A wanted volume per atom among crystals of space group R3m that contain selenium: work so far

The task is to find, among 11 crystals of space group R3m that contain selenium, a crystal whose volume per atom is 30.58 Å³ to within 0.30 Å³. Each candidate is calculated separately using UPET with PET-OMat-S+D3(BJ). The mean atomic mass of each candidate is already known and is listed below.

```
candidate,mean atomic mass (u)
Cd4SeS3,78.10
GaIn3Se2S2,79.53
BiSb3Se6,104.81
Zn3BeSeS3,47.54
BiSbTe2Se,132.98
Zn3CdSeS3,60.46
Hg5TeSe2S2,135.26
Cd5TeSe2S2,91.17
Zn5TeSe2S2,67.66
Sb2TeSe2,105.81
GaInTeSe,97.78
```

To choose the next candidate, I relied on earlier results for crystals of space group R3m that contain selenium: in these, a higher mean atomic mass mostly comes with a larger volume per atom.

I started with Cd5TeSe2S2. Its volume per atom comes out as 28.38 Å³. The value is too low. So the next pick is Sb2TeSe2, whose mean atomic mass is higher, at 105.81 u. It gives 28.11 Å³. For Sb2TeSe2 the value moved the wrong way, contrary to what the rule of thumb suggests. So the mean atomic mass does not decide everything, and I carry on. Since the result is too low, I moved to BiSbTe2Se, whose mean atomic mass is higher at 132.98 u. The result is 30.62 Å³. I therefore ended the search here, since this is the crystal I set out to find.